The aim was to find the pressure at which the lattice parameter c of ZrTiO4 (R-3m) reached 16.9274 Å, within 0.0100 Å. Calculations with SevenNet-0 in SevenNet were used to answer this. Runs were possible only at the following settings: 0, 3, 6 and 9 GPa.

At 3 GPa, the first run gave 16.9923 Å. At this point the result was too high. It is known that pressure usually shortens the lattice parameters. The search therefore moved to 9 GPa, which gave 16.8691 Å. A straight line through the last two runs reached the target at about 6.2 GPa. The nearest setting available was 6 GPa, which gave 16.9286 Å. This value was accepted as within the tolerance, which ended the search.